How we picked a crystal by its formation energy from crystals of space group P6_3/mmc

Among 11 crystals of space group P6_3/mmc, we looked for a crystal whose formation energy came to -0.53 eV/atom, to within 0.10 eV/atom, running PBE+U in VASP for one candidate at a time. This was the mean atomic mass we already knew for each candidate:

```
candidate    mean atomic mass (u)
Gd10CoSn3                   142.0
Al2Co2O5                     28.0
KNa3EuSn6                    88.4
GdLu2Fe7Si2                  79.5
Rb3FeNi2F9                   40.0
KNa3GdPb6                   137.1
K3VGe2O7                     32.7
Eu10Au3Ru                   158.0
EuTl3Sb2As                  154.8
Gd3Pd7BC                    103.3
Sr3Cr2MoO9                   40.5
```

The choice was guided by earlier results for crystals of space group P6_3/mmc, where those with a higher mean atomic mass mostly also had a higher formation energy.

The search began with Gd10CoSn3, at -0.37 eV/atom. With the result above the target, we chose KNa3GdPb6, which had a lower mean atomic mass at 137.1 u, and got -0.21 eV/atom. The result for KNa3GdPb6 moved away from the target, against the rule of thumb, so mean atomic mass was not all that mattered. We went on with the search. With the result above the target, we chose Gd3Pd7BC, which had a lower mean atomic mass at 103.3 u, and got -0.47 eV/atom. So this crystal was the one, and the search ended.